We search 10 crystals of four elements for one with a minimum direct gap of 2.484 eV, allowing 0.100 eV either way. Each candidate is calculated on its own, with r2SCAN in GPAW 26.7.0. We already have the mean atomic mass for all candidates, as listed here:

```
candidate,mean atomic mass (u)
ZnAg2SnS4 (Ama2),66
BaSrZr2O6 (Imm2),50
SrAl2B2Se7 (R32),60
Y4Ti3SnO14 (R-3m),38
La2Y2N3F3 (Pm),55
Ba4Hf5PbO15 (P4/mmm),76
Ba2ScTaO6 (Amm2),60
MgCdMo2O8 (P2),38
Pb6Te3Se2S (C2/m),151
ZnCd6Te6Se (Cm),113
```

To choose well, we use what earlier results show for crystals of four elements, namely that a higher mean atomic mass mostly comes with a smaller minimum direct gap. Our first candidate, Y4Ti3SnO14, gives 3.537 eV. The value is above the target. We move to a higher mean atomic mass and pick ZnAg2SnS4, with 66 u, which gives 0.443 eV. A straight line through the last two results puts the target at a mean atomic mass of about 48 u. Of the crystals left, BaSrZr2O6 comes nearest, with 50 u, and it gives 4.096 eV. With a straight line through the last two results, the target should be at a mean atomic mass of about 57 u. Nearest to that among the rest is La2Y2N3F3, at 55 u, which gives 2.476 eV. This crystal meets the target of 2.484 eV, so no more candidates need to be checked. In total the search took four runs.